## Setting the mean nearest-neighbour distance of Ni3PtSiGe3 (Pm) by variation of biaxial strain in the (001) plane

For Ni3PtSiGe3 (Pm), the biaxial strain in the (001) plane was sought at which the mean nearest-neighbour distance equalled 2.384 Å to within 0.001 Å. The mean nearest-neighbour distance was calculated with PET-OMat-S using UPET 0.3.1. Only the settings -1.6, -0.8, 0, +0.8 and +1.6 % were accessible to the calculations.

The first run, at +1.6 %, gave 2.392 Å. The current value was too high, and because stretching a crystal usually moves its atoms apart, the search turned to the side this implied. At +0.8 % the result was 2.388 Å. From a linear estimate based on the last two runs, the target was expected at about 0.00 %. The next run, at 0 %, gave 2.384 Å. As this was within the tolerance, the search stopped at that point.